### Finding the share of In replaced by Al that gives Mg5In2 (C2/m) a target lattice parameter c

Using PET-MAD-S 1.6 in UPET, the share of In replaced by Al was adjusted from run to run to bring the lattice parameter c of Mg5In2 (C2/m) to 7.2539 Å, within 0.0070 Å. The available settings are limited to 25, 50, 75 and 100 %.

Run 1 is at 75 % and gives 7.1649 Å. This is too low, and a single run does not show which direction to take, so a second run is made at 50 %. It gives 7.2219 Å. Drawing a straight line through the last two results puts the target near 36 %. At 25 %, the nearest setting available, the value is 7.2560 Å. That lies close enough to 7.2539 Å, and the search stops after three runs.

All of the runs described above are given in the following table, in the order in which they were made.

```
share replaced (%)   c (Å)
75                  7.1649
50                  7.2219
25                  7.2560
```